For Sn3Se4S2 (single layer), we search for the biaxial strain in its plane that brings the mean nearest-neighbour distance to 2.653 Å, allowing a deviation of 0.001 Å. All runs use PBEsol in VASP. Only the following settings are available for runs: -0.8, 0, +0.8 and +1.6 %.

At -0.8 %, the starting point, the result is 2.630 Å. At this stage the value is too low. Physics helps with the next step: stretching a crystal usually moves its atoms apart. We therefore choose 0 %, which gives 2.638 Å.

A straight line through the last two runs reaches the target at about +1.50 %. The nearest available setting is +1.6 %, which gives 2.653 Å. That is within the tolerance, and the search is complete.